# How to screen crystals of space group P3m1 for a target minimum direct gap

This search goes through 11 crystals of space group P3m1 to find one with a minimum direct gap of 4.306 eV, within 0.100 eV. The minimum direct gap is calculated with HSE06 in VASP, one candidate at a time. For the geometry, the structures were taken as relaxed earlier with PBEsol.

To guide the choice, the table below gives the known mean atomic mass for every candidate.

| candidate | mean atomic mass (u) |
|---|---|
| Al3GaAs2P2 | 45.3 |
| Al3Ga3AsP5 | 43.3 |
| GaBN2 | 27.1 |
| Y3Sc2InN6 | 46.3 |
| Au2BrCl | 127.3 |
| LuAl3N4 | 39.0 |
| CdHgTeSe | 129.9 |
| MgBeSe2 | 47.8 |
| HfSi5C6 | 32.6 |
| Al2GaN3 | 27.6 |
| NaSbTeSe | 87.8 |

What do earlier results for crystals of space group P3m1 tell us? Mostly, a higher mean atomic mass goes together with a smaller minimum direct gap, and we will let this guide the choice.

1. As a first try, Y3Sc2InN6 gives 2.019 eV.
2. Because the result is too low, we choose GaBN2, whose mean atomic mass of 27.1 u is lower. Its result is 4.785 eV.
3. Using a straight line through the two latest results, the estimate is a mean atomic mass of about 30.4 u. Of the candidates left, HfSi5C6 (32.6 u) is closest, and its result is 1.808 eV.
4. This is too low, so a crystal with a lower mean atomic mass is taken next: Al2GaN3, with 27.6 u. It gives 4.327 eV.

This is the crystal we were looking for, so the search is finished.